For Ga6Bi5Sb (Pmm2), the question is which strain along [100] under uniaxial stress gives a volume per atom of 32.160 Å³ within 0.010 Å³. Each run is a MACE-MPA-0 calculation in MACE 0.3.16. The entries for this crystal cover 0, +0.8, +1.6 and +2.4 % and no other settings.

The search begins at 0 % with a result of 32.062 Å³. The current result is too low, and stretching a crystal usually gives it more volume. The search therefore moves to +0.8 %. This gives 32.163 Å³. This value is close enough to 32.160 Å³, so no further runs are needed. Total: two runs.